Calculations with PBEsol in VASP were used to locate the biaxial strain in the (0001) plane at which the mean nearest-neighbour distance of TaNbC2 (R-3m) came to 2.2410 Å, within 0.0020 Å. Only the settings 0, +1.2, +2.4 and +3.6 % were available for the calculations.

A first calculation was performed at 0 % and yielded 2.2186 Å. Because stretching a crystal usually moves its atoms apart and the last result was too low, the search proceeded to +2.4 %. This run gave 2.2415 Å. This value fell within the tolerance, so the search was concluded after two runs. Interpolation between the runs indicated that exactly 2.2410 Å would be reached at about +2.35 %.